The question is which of 10 films that contain antimony has an ionisation energy of 5.58 eV, within 0.03 eV. The ionisation energy is calculated with HSE06+D3(BJ) in VASP, one candidate at a time. The crystal structures were relaxed beforehand with PBE, not with the method used for these values. Here are the band gaps of the candidates, taken from calculations done before:

| candidate | crystal structure | film | band gap (eV) |
|---|---|---|---|
| Al3SbAsP(11-20) | P3m1 | 8.2 Å | 1.552 |
| GaAgSbCl(11-20) | R3m | 8.7 Å | 2.144 |
| BaMg2Sb2(10-11) | P-3m1 | 14.9 Å | 1.337 |
| AlGaBiSb(11-20) | R3m | 9.0 Å | 1.090 |
| InSb(110) | zinc blende | 11.7 Å | 1.078 |
| GaIn2Sb2As(100) | Imm2 | 8.9 Å | 1.361 |
| Sb4Te3S3(010) | C2/m | 8.2 Å | 1.861 |
| Ga3SbAs2(010) | Imm2 | 18.8 Å | 1.053 |
| Na6BiSb(11-20) | P-6m2 | 13.6 Å | 0.447 |
| Bi3SbTe5Se(010) | Cm | 8.6 Å | 1.463 |

Among films that contain antimony, a larger band gap has mostly gone together with a higher ionisation energy in earlier results, and we can use that to pick candidates.

First up is GaIn2Sb2As(100), with an ionisation energy of 4.99 eV. To bring the value up, the next candidate needs a larger band gap. That is Sb4Te3S3(010), with 1.861 eV, which gives 5.58 eV. So this crystal is the one, found after two runs.